Controlling the transverse strain of TiTaSiGe (Pmmm) by strain along [100] under uniaxial stress

For TiTaSiGe (Pmmm), we seek the strain along [100] under uniaxial stress at which the transverse strain comes to 0.9 % within 0.1 %, using PET-OMAD-S calculations in UPET. Calculations are available only at -2, -1, +1 and +2 %, so the answer must be chosen from these settings.

In the first run, at -1 %, the value obtained is 0.5 %. Because a crystal that is stretched in one direction usually shrinks across it, a value that is too low calls for a move to -2 %. That setting gives 0.9 %. With this result inside the tolerance, the search stops.